# Finding a crystal with a given elastic constant C44 among crystals that contain niobium

The task: find one of 15 crystals that contain niobium whose elastic constant C44 is 142.74 GPa, within 6.00 GPa. We calculate candidates one by one with PBEsol in the unnamed plane-wave code.

The table below shows the formation energy for each candidate, taken from earlier calculations.

```
candidate	structure	formation energy (eV/atom)
ZrNbV2N4	P4/mmm	-1.26
Nb2Co3Mo	R-3m	-0.13
TiNbSi	P-62m	-0.73
Nb2N3	P-3m1	-0.96
Nb2Si2C3	I4/mmm	0.35
TiNbAlMo	F-43m	-0.23
Zr2NbCN2	P3m1	-1.45
Hf2NbC2N	P3m1	-1.15
Ta2NbN3	P-6	-1.34
Nb2W2CN3	P3m1	-0.76
TiTaNbAl5	P4/mmm	-0.34
Ti2NbC2N	I4mm	-1.16
TiNb2SiC4	P3m1	0.01
TiNb2Ru3	P4/mmm	-0.37
TaNb2	cubic Laves	0.12
```

Earlier results for crystals that contain niobium show that those with a higher formation energy mostly have a lower elastic constant C44. We use this to guide the choice.

The first candidate is Nb2Co3Mo. Its elastic constant C44 comes out as 97.90 GPa. The value falls short. We choose TiTaNbAl5, whose formation energy of −0.34 eV/atom is lower. The calculation yields 98.56 GPa. Too low. TiNbSi has a lower formation energy, −0.73 eV/atom. Its result is 111.41 GPa. Below the target. Next comes Nb2N3, with a lower formation energy of −0.96 eV/atom. It gives 143.62 GPa. So this crystal is the one we want. The search ends.